At what share of Sn replaced by Ge does the volume per atom of SnPbP2 (P3m1) come to 29.57 Å³ within 0.20 Å³? I determined this with PBE+D3(BJ) calculations in VASP 6.6.1. The available runs cover 0, 33.3, 66.7 and 100 % and nothing in between.

Starting at 100 %, I obtain 26.84 Å³.

My first run used a setting at one end of the available range, and the value came out too low. That left only the settings on one side. I ran 33.3 % next, and it gave 28.98 Å³.

Drawing a straight line through the last two results puts the target at about 15 %. At 0 %, the nearest setting I can use, the result is 30.23 Å³.

The search ends without a match. The target, 29.57 Å³, falls between the results for the neighbouring settings 0 % and 33.3 %, and neither of them is close enough. I list 33.3 % as the nearest, with 28.98 Å³. Interpolating linearly between the two, I would expect the target at about 18 %.